Using rigid-ion Morse in LAMMPS 22 Jul 2025, the Debye temperature of 10 crystals of space group P1 is calculated one at a time until one comes to 561.3 K, within 10.0 K.

From earlier calculations, the mean nearest-neighbour distance of each candidate is already known. Here they are:

| candidate | mean nearest-neighbour distance (Å) |
|---|---|
| Li2Sc2SiGe3O12 | 1.7460 |
| CaMgGe4O10 | 1.8061 |
| Ba4Si3GeO12 | 1.8140 |
| TiSiSnO6 | 1.6905 |
| Li2Al2Si3GeO12 | 1.6713 |
| Li2Al2SiGe3O12 | 1.7162 |
| Ba4SiGe3O12 | 1.8612 |
| Mg4SiGe2SnO12 | 1.8123 |
| Li4Si3GeO10 | 1.6779 |
| MgZn3Si2Ge2O12 | 1.7195 |

Earlier results for crystals of space group P1 show that those with a larger mean nearest-neighbour distance mostly have a lower Debye temperature, so I used that to guide the choice. The first calculation, for Ba4Si3GeO12, gave 274.4 K. The result lies below the target. The next candidate was Li2Al2Si3GeO12, with a smaller mean nearest-neighbour distance of 1.6713 Å, and it gave 661.0 K. A straight line through the last two results puts the target at a mean nearest-neighbour distance of about 1.7081 Å. Of the candidates left, Li2Al2SiGe3O12 comes nearest, at 1.7162 Å, and it gave 545.3 K. The value is too low, so the next choice was TiSiSnO6, whose mean nearest-neighbour distance is smaller at 1.6905 Å. It came out at 414.6 K. Here the rule of thumb failed: TiSiSnO6 moved the result away from the target. Other things besides the mean nearest-neighbour distance play a part, and the search went on. Since the result is below the target, I moved to a smaller mean nearest-neighbour distance and took Li4Si3GeO10 (1.6779 Å), which gave 558.8 K. Since that is close enough to 561.3 K, this crystal is the one the search was meant to find, and the search ends after five runs.